Step by step: reaching a chosen volume per atom in Ru2Mo (C2/m) by changing the strain along [100] under uniaxial stress

Here we search for the strain along [100] under uniaxial stress that gives Ru2Mo (C2/m) a volume per atom of 14.395 Å³, with a tolerance of 0.010 Å³, by running r2SCAN calculations in the unnamed code. Runs are available at 0, +1, +2 and +3 % and at no other settings.

The first run, at +2 %, gives 14.329 Å³.

The value so far is too low. We know that stretching a crystal usually gives it more volume, so the next setting to try is +3 %. It gives 14.396 Å³.

We are now close enough to the target of 14.395 Å³, and the search is complete after two runs.